Our target is a band gap of 2.16 eV for SiC (zinc blende), with a tolerance of 0.05 eV. The setting we vary is the biaxial strain in the (001) plane, and each run uses GLLB-SC in GPAW. The relaxation of the structures was carried out with PBEsol, before the calculations reported here. Runs are limited to 0, +1.5, +3 and +4.5 %, and no other setting can be chosen.

The search begins with a run at 0 %, which gives 2.50 eV.
With the first result too high and the first setting already at the edge of the range, there is only one direction left to search. Running +1.5 % next gives 2.17 eV.
With that, the target is reached within the tolerance and the workflow stops.